Searching crystals that contain lithium for a target band gap

Which of 10 crystals that contain lithium has a band gap of 1.8 eV, within 0.2 eV? We calculate the band gap one candidate at a time with PBE in Quantum ESPRESSO.

Below is the formation energy of each candidate, as found in earlier calculations.

```
candidate                  formation energy (eV/atom)
Li2ZrMoO6 (R3)                                  −2.46
LiMgN (half-Heusler)                            −0.65
Li3Ag (Fm-3m)                                   −0.16
Li5V4O8 (F-43m)                                 −2.06
LiSbO2 (R-3m)                                   −1.22
LiNbO3 (P4/mbm)                                 −2.48
LiMg2Ge (F-43m)                                 −0.13
LiNbO3 (cubic perovskite)                       −2.40
BaLiGaF6 (P312)                                 −3.16
KLiF2 (P4/mmm)                                  −2.56
```

For crystals that contain lithium, earlier calculations suggest that the formation energy and the band gap tend to move in opposite directions: a higher formation energy mostly means a smaller band gap. That guides which candidate to try.

First up is Li3Ag, with a band gap of 0.0 eV. Too low a value calls for a lower formation energy. The candidate LiSbO2, with −1.22 eV/atom, is calculated next and gives 0.6 eV. Below the target. LiNbO3 (cubic perovskite) has a lower formation energy, −2.40 eV/atom, and gives 1.7 eV. This crystal meets the requirement, which finishes the search after three runs.